**Al2NiRu (P4/mmm): matching a target maximum zone-centre phonon frequency without LO shift by varying the biaxial strain in the (001) plane**

The task was to set the biaxial strain in the (001) plane so that Al2NiRu (P4/mmm) had a maximum zone-centre phonon frequency without LO shift of 396 cm⁻¹, within 1 cm⁻¹. Calculations with PET-OMat-S in UPET 0.3.1 answered it. We could run the calculations at 0, +1, +2 and +3 % and at no other settings.

We started at 0 %. The result was 379 cm⁻¹. The first run had used the setting at one end of the range. Its result was too low. Only settings on one side were left. The next was +1 %. It gave 388 cm⁻¹. Fitting a straight line to the last two points gave about +1.9 %. At +2 %, the nearest available setting, the value was 396 cm⁻¹. The target was 396 cm⁻¹, and this result fell within the tolerance. The search ended.